Finding the right biaxial strain in the (0001) plane for a target in-plane stress of LuGa2InO6 (R3)

For LuGa2InO6 (R3), which biaxial strain in the (0001) plane brings the in-plane stress to -3.42 GPa, give or take 0.60 GPa? We find out by running PET-MAD-S 1.6 in UPET 0.3.1. Only the settings -1.6, -0.8, +0.8 and +1.6 % can actually be computed here.

The first run, at -1.6 %, gives -6.38 GPa. The current value is too low. From physics, more stretching needs more tensile stress, so the search moves on to +0.8 %. The result is 3.01 GPa. A linear estimate from the last two points puts the target near -0.84 %, so we run at -0.8 %, the closest setting, and get -3.11 GPa. This is within the tolerance, and no further runs are needed.